## Picking a crystal by its band gap among crystals that contain zinc

Here's the question. We have 12 crystals that contain zinc. Which one has a band gap of 2.029 eV, within 0.090 eV? We calculate the band gap with HSE06 in VASP, one candidate at a time.

For each candidate we already know the mean atomic mass. Here it is:

```
candidate	mean atomic mass (u)
ZnBeTe2 (Pmc2_1)	82
HfZnN2 (R-3m)	68
ZnBeSe2 (Pmc2_1)	58
ZnAlSbTe (R3m)	85
ZnCuAgSnSe4 (I-4)	84
Zn2InPN4 (I-4)	42
ZnSiO3 (Amm2)	28
Zn4BeTe2Se3 (Imm2)	76
ZnSiSbP (I2_12_12_1)	62
ZnSnAsP (P-4)	72
ZnHgSeS (P3m1)	94
Zn2GaAgS4 (I-4)	55
```

We look at earlier results for crystals that contain zinc. Those with a higher mean atomic mass mostly show a smaller band gap. So we choose with that in mind. For ZnBeSe2, the band gap is 3.444 eV. That's our starting point. Too high. So next we want a higher mean atomic mass. That's ZnBeTe2, at 82 u. It gives 2.408 eV. From the last two points, a straight line gives a mean atomic mass of roughly 91 u. ZnHgSeS is closest among the rest, at 94 u. We get 1.227 eV. Draw a straight line through the last two results. Target at a mean atomic mass of about 86 u. So we take ZnAlSbTe, whose mean atomic mass is 85 u. That gives 1.985 eV. This crystal fits. The search ends here.